Calculations with PBE in Quantum ESPRESSO were made, one candidate at a time, to find which of 16 crystals of space group P3_121 that contain oxygen had a band gap of 1.886 eV within 0.200 eV.

For each candidate the formation energy was known from earlier calculations, as listed in the following table.

```
candidate  formation energy (eV/atom)
SnO2                           −1.264
GaSbO4                         −1.356
AlSbO4                         −1.845
GaBiO4                         −1.018
SiO2                           −2.793
VO2                            −2.363
TiO2                           −3.024
ZnPbO2                         −1.123
AlPO4                          −2.624
ZrO2                           −3.189
GaPO4                          −2.098
HfO2                           −3.257
BaZnO2                         −2.017
AlBiO4                         −1.480
GeO2                           −1.598
BSbO4                          −1.526
```

The choice was guided by earlier results for crystals of space group P3_121 that contain oxygen, in which a higher formation energy mostly went with a smaller band gap. The search began with BaZnO2, which gave 2.337 eV. This was too high, so a crystal with a higher formation energy came next: AlSbO4, whose formation energy was −1.845 eV/atom. It gave 2.710 eV. With AlSbO4, the result moved away from the target despite its formation energy. The rule of thumb did not hold here, and the search went on. Since the value exceeded the target, BSbO4, with its higher formation energy of −1.526 eV/atom, was taken next, giving 2.318 eV. From the last two results, a linear estimate placed the target near a formation energy of −1.174 eV/atom. The candidate closest to this, ZnPbO2 with −1.123 eV/atom, gave 1.920 eV. This one fell within the tolerance and was taken as the result of the search for 1.886 eV.